We want to know at which biaxial strain in the (0001) plane the volume per atom of CdCl2 (R-3m) comes to 25.188 Å³, allowing a deviation of 0.040 Å³. Calculations with PET-OMat-S+D3(BJ) in UPET give the answer. The runs can only be made at the following settings: -1.5, -0.75, 0, +0.75 and +1.5 %.

At +1.5 %, the first run gives a value of 25.602 Å³. We know that stretching a crystal usually gives it more volume. With the current value too high, this points to 0 % as the next setting, which gives 25.196 Å³. This meets the tolerance, and the search finishes.